Finding the biaxial strain in the (010) plane that gives Zn4TeSe2S (Pm) a wanted mean nearest-neighbour distance

Using PBEsol in GPAW 26.7.0, the mean nearest-neighbour distance of Zn4TeSe2S (Pm) is calculated at several values of the biaxial strain in the (010) plane until it comes to 2.4252 Å, within 0.0020 Å. Only the following settings can be run: -1.5, -0.75, 0, +0.75 and +1.5 %.

Starting at 0 %, the value comes out as 2.4077 Å. The value so far is too low. Since stretching a crystal usually moves its atoms apart, the next setting should lie on the side that corrects this, so the next run uses +1.5 %. It gives 2.4250 Å. With this, the target 2.4252 Å is met within the tolerance. The search is complete.